Matching a wanted elastic constant C33 among crystals of space group I-42m

Among 10 crystals of space group I-42m, one is sought whose elastic constant C33 is 126.65 GPa, within 1.00 GPa. Each candidate is calculated in turn, using MACE-MPA-0 in MACE. For each candidate, the volume per atom is already known from earlier calculations. The following table gives these values.

\begin{tabular}{lr}
\hline
candidate & volume per atom (Å³) \\
\hline
LiMg2InS4 & 23.228 \\
AlNi2AgTe4 & 27.298 \\
GaCu2BS4 & 16.597 \\
In2CdGeSb4 & 34.395 \\
Zn2GaAgTe4 & 30.764 \\
In2CdGeP4 & 24.887 \\
In2CdGeBi4 & 37.583 \\
Al4GeSb2Te & 28.575 \\
In2CdGeAs4 & 28.106 \\
Zn2AlCuTe4 & 29.131 \\
\hline
\end{tabular}

For crystals of space group I-42m, a larger volume per atom mostly goes with a lower elastic constant C33. The search uses this as a guide. The first calculation is for LiMg2InS4. Its elastic constant C33 is 64.54 GPa. This is too low. So the next candidate should have a smaller volume per atom. It is GaCu2BS4, with a volume per atom of 16.597 Å³. It gives 127.16 GPa. The value is close enough to 126.65 GPa. This crystal is therefore the answer.